At which strain along [0001] under uniaxial stress does the density of Sc3InN4 (R-3m) come to 5.66 g/cm³? The tolerance is 0.01 g/cm³. To answer this, I ran PET-OMAD-S+D3(BJ) calculations in UPET. The set of possible settings is -4.5, -3, -1.5 and 0 %, and no others can be run.

The first run, at -1.5 %, gives 5.71 g/cm³.

So far the result is too high. Since stretching a crystal usually lowers its density, the next setting should be 0 %. The run with 0 % gives 5.66 g/cm³. The result matches 5.66 g/cm³ within the tolerance. So the search stops after two runs.